Screening crystals of space group R3c by elastic constant C12

We searched 12 crystals of space group R3c for one with an elastic constant C12 of 18.2 GPa, within 2.0 GPa, computing the elastic constant C12 of each candidate in turn with PET-MAD-S 1.6 in UPET. For each candidate the volume per atom is already known from earlier calculations:

| candidate | volume per atom (Å³) |
|---|---|
| HfZnO3 | 11.552 |
| SrHgF3 | 18.976 |
| HgPbF3 | 17.407 |
| SrHgCl3 | 31.542 |
| Na3AsS3 | 22.047 |
| Cu3AsS3 | 18.000 |
| CaHgF3 | 16.521 |
| CaHgI3 | 40.410 |
| LiAgH3 | 9.313 |
| LiSbS3 | 20.127 |
| LiAgCl3 | 21.200 |
| LiVS3 | 17.716 |

For crystals of space group R3c, earlier results show a lower elastic constant C12 mostly where the volume per atom is larger, so this trend guides the search.

The search began with Cu3AsS3, with a result of 36.3 GPa. Too high, so a larger volume per atom was needed next. Na3AsS3, with a volume per atom of 22.047 Å³, yields 23.1 GPa. Since the result is too high, we chose SrHgCl3, whose volume per atom is larger at 31.542 Å³, and obtained 39.6 GPa. The outcome for SrHgCl3 runs against the rule of thumb, showing that the volume per atom does not account for everything. The search continued. Since the result is too high, we chose CaHgI3, whose volume per atom is larger at 40.410 Å³, and obtained 17.1 GPa. The target, 18.2 GPa, is thus matched within the tolerance, and the search ends with this crystal after four runs.